Here the task is to find the biaxial strain in the (110) plane that brings the volume per atom of Ba2ZrTiO6 (P4/mmm) to 13.973 Å³, with a tolerance of 0.040 Å³. The runs are done with PBEsol in VASP 6.6.1. For this question I work with the settings -2, -1, 0, +1 and +2 % only, because those are the ones at which a run can be done.

Starting at 0 %, I find 13.561 Å³. Since the value is too low and stretching a crystal usually gives it more volume, I shift to +1 %. The result there is 13.754 Å³. Drawing a straight line through the last two results, I expect the target near +2.1 %. I take the closest available setting, +2 %, and get 13.953 Å³. This is close enough to the target of 13.973 Å³, and the search ends after three runs.

All the runs I went through are set out below in the order in which they were done.

| strain (%) | volume per atom (Å³) |
|---|---|
| 0 | 13.561 |
| 1 | 13.754 |
| 2 | 13.953 |